The question is which of 8 films that contain fluorine has an ionisation energy of 8.955 eV, within 0.100 eV. The ionisation energy is calculated for one candidate at a time with r2SCAN in GPAW. From earlier calculations, the mean nearest-neighbour distances of the candidates are as follows.

| candidate | crystal structure | film | mean nearest-neighbour distance (Å) |
|---|---|---|---|
| CdF2(111) | fluorite | 15.6 Å | 2.33 |
| Ca3Cl2F4(111) | – | 9 Å, Cl at the surface | 2.44 |
| NaBiF6(001) | Fm-3m | 4.3 Å | 2.03 |
| BaCdAsF(100) | P4/nmm | 6.6 Å | 2.61 |
| RbF(001) | rock salt | 17.2 Å | 2.79 |
| CaF2(010) | Pmc2_1 | 4.2 Å | 2.19 |
| NaBF4(001) | Cmcm | 6.9 Å | 1.54 |
| CsSbF6(11-20) | R-3 | 3.8 Å | 2.03 |

Among films that contain fluorine, a larger mean nearest-neighbour distance has mostly gone with a lower ionisation energy in earlier results. The choice of candidates follows this trend.

A first calculation, for NaBF4(001), yields an ionisation energy of 9.687 eV.

Too high. Next comes NaBiF6(001), whose mean nearest-neighbour distance is larger, at 2.03 Å, and its result is 10.265 eV.

Against the rule of thumb, NaBiF6(001) takes the result further from the target. The mean nearest-neighbour distance alone does not decide, and the search goes on. With the result too high, CaF2(010) is chosen for its larger mean nearest-neighbour distance of 2.19 Å. It yields 9.022 eV.

That value lies close enough to 8.955 eV, and this crystal ends the search after three runs.